The question is at which pressure the lattice parameter c of ScNbO4 (P-4m2) reaches 5.207 Å, within 0.006 Å. Calculations with PBE in GPAW answer it. The permitted settings are 0, 2, 4 and 8 GPa. Runs at other settings are not possible.

Run one is at 0 GPa. It gives 5.255 Å. The value so far is too high. It is known that pressure usually shortens the lattice parameters. The next setting is chosen on the side this points to. That setting is 2 GPa. It gives 5.219 Å.

The direction was right, the step too short. A run at 4 GPa goes further. The result is 5.187 Å. No available setting meets the target of 5.207 Å. The two neighbouring settings 2 GPa and 4 GPa bracket it. Both results fall outside the tolerance. The nearest is 2 GPa, which gives 5.219 Å. Linear interpolation puts the target near 2.8 GPa.